For SiSe2 (Ibam), the question is which biaxial strain in the (001) plane yields an in-plane stress of -0.5 GPa within 0.1 GPa. Calculations with r2SCAN+rVV10, carried out in VASP, provide the answer. Calculations are available only at the following settings: -1.5, -0.75, +0.75 and +1.5 %.

The search opens with a run at -0.75 %, which gives -0.2 GPa. The current value is too high, and the physics offers a clear guide here: more stretching needs more tensile stress. Following this, the search turns to -1.5 %, where the value is -0.5 GPa. With the result now inside the tolerance, the search ends. It required two runs in all.